This section finds, by PBEsol calculations in VASP, the biaxial strain in the (0001) plane at which the maximum zone-centre phonon frequency without LO shift of Mg3Te2Se (P3m1) comes within 0.4 cm⁻¹ of 305.6 cm⁻¹. Calculations are available only at -1, -0.5, 0, +0.5 and +1 %.

An initial calculation at 0 % gives 301.2 cm⁻¹. This is too low. The direction of the dependence is not yet known, so a second run is made at -1 %. It gives 305.7 cm⁻¹. The deviation from the target 305.6 cm⁻¹ is within the tolerance, so the search stops here.